Locating the strain along [110] under uniaxial stress that yields a desired volume per atom for ScInN2 (P4/mmm)

The aim is a volume per atom of 12.312 Å³ (tolerance 0.010 Å³) for ScInN2 (P4/mmm), to be reached by varying the strain along [110] under uniaxial stress. Calculations use PBE in the unnamed plane-wave code. No setting other than 0, +1.2, +2.4 and +3.6 % can be sampled.

The first run, at +3.6 %, gives 12.508 Å³. The value obtained so far is too high. It is known that stretching a crystal usually gives it more volume, so the search moves to +1.2 % and obtains 12.370 Å³. The last two results, joined by a straight line, meet the target at roughly +0.2 %. At 0 %, the nearest setting, the calculation yields 12.307 Å³. This lies within the tolerance, and the search ends after three runs.

The runs, in the order carried out, are collected in the following table.

| strain (%) | volume per atom (Å³) |
|---|---|
| 3.6 | 12.508 |
| 1.2 | 12.370 |
| 0 | 12.307 |